At which thickness of a film with (11-20) faces does the surface energy of Al2SbP (R3m) reach 0.64 J/m², within 0.01 J/m²? I answer this question with calculations using PBEsol in the unnamed code. Calculations are available only at the following settings: 6.2, 10.3, 14.4 and 18.5 Å.

A first calculation at 6.2 Å yields 0.72 J/m².

I began at one end of the range of settings, and the result there was too high. All remaining candidates lie on the opposite side, so the second run uses 10.3 Å. It gives 0.64 J/m².

This meets the target of 0.64 J/m² within the tolerance, which concludes the search.